We searched 12 crystals that contain aluminium for a crystal whose effective hole mass equals 0.51 mₑ to within 0.05 mₑ, calculating one candidate at a time with SCAN in VASP.

Earlier calculations had given the band gap of every candidate. These values are collected in the following table.

| candidate | band gap (eV) |
|---|---|
| AlAuAsCl (R3m) | 1.2 |
| Al3Ga2In3N8 (Pm) | 1.5 |
| Al2GaAs3 (I-4m2) | 1.6 |
| AlGaInAs3 (P3m1) | 0.4 |
| Al2SbAs (P-4m2) | 1.0 |
| LaScAl2O6 (P-3m1) | 3.9 |
| MgTiAl2O6 (P4/mmm) | 0.6 |
| Al4Sb3As (I-42m) | 1.3 |
| LuSc2AlO6 (P-6m2) | 4.0 |
| AlInS3 (Cm) | 1.9 |
| Al2GaInN4 (Pm) | 2.1 |
| AlBAsN (R3m) | 0.6 |

Candidates were selected using the trend found earlier for crystals that contain aluminium: a larger band gap mostly came with a larger effective hole mass. The first candidate was AlBAsN, for which the effective hole mass came out as 0.31 mₑ. The next candidate, AlAuAsCl, was chosen for its larger band gap of 1.2 eV, because the previous value was too low. It gave 0.37 mₑ. The result was too low, so a crystal with a larger band gap was chosen next: Al3Ga2In3N8, with a band gap of 1.5 eV. It gave 0.52 mₑ. This matched the target of 0.51 mₑ within the tolerance, so this crystal was the one being looked for.